### Finding the biaxial strain in the (001) plane that gives Co3SnC (Pm-3m) a chosen in-plane stress

The aim is to find the biaxial strain in the (001) plane at which Co3SnC (Pm-3m) has an in-plane stress of -6.793 GPa, to within 1.000 GPa. Each trial setting is calculated with PET-OMat-S using UPET. Runs are available at -2.4, -1.2, +1.2 and +2.4 % and at no other settings.

A first calculation at +2.4 % returns 7.207 GPa. The value obtained so far is too high. Since more stretching needs more tensile stress, the next run uses +1.2 %, which gives 3.731 GPa. A straight line through the last two runs reaches the target at about -2.4 %. The nearest available setting is -2.4 %, which gives -9.073 GPa. At -1.2 %, the available setting closest to the linear estimate of -1.8 % from the last two runs, the result is -4.171 GPa. The target of -6.793 GPa is bracketed by the results of the adjacent settings -2.4 % and -1.2 %, and neither result lies within the tolerance. This ends the search without a match. The best available is -2.4 %, with -9.073 GPa, while a straight line between the two results gives about -1.8 % as the setting that would reach the target.